## Search over share of Te replaced by S for a target mean nearest-neighbour distance of ZrSnTe4 (single layer)

Which share of Te replaced by S gives ZrSnTe4 (single layer) a mean nearest-neighbour distance of 2.5866 Å, within 0.0100 Å? Runs with r2SCAN in the unnamed code settle it. Calculations are limited to the settings 0, 25, 50, 75 and 100 %.

A first calculation at 0 % yields 2.9225 Å. Since the first run, at an extreme setting, came out too high, the search can only move in one direction. 50 % is next and yields 2.6933 Å.

A straight line through the last two runs reaches the target near 73 %. The nearest available setting is 75 %, which gives 2.5900 Å. The result is close enough to 2.5866 Å, and the search ends here.

Below are the runs described above, in order of execution.

```
share replaced (%),mean nearest-neighbour distance (Å)
0,2.9225
50,2.6933
75,2.5900
```